For GaSb (wurtzite), which thickness of a film with (10-10) faces gives an ionisation energy of 4.67 eV within 0.02 eV? Calculations with HSE06@PBE in GPAW 26.7.0 decide. The geometries used here come from a relaxation with PBEsol. Only the settings 3.7, 7.5, 11.2 and 14.9 Å are available for calculation.

First result, at 11.2 Å, is 4.71 eV. The value is too high. One run does not give the direction, so a second run follows at 14.9 Å: 4.67 eV. This is within the tolerance, and the search ends.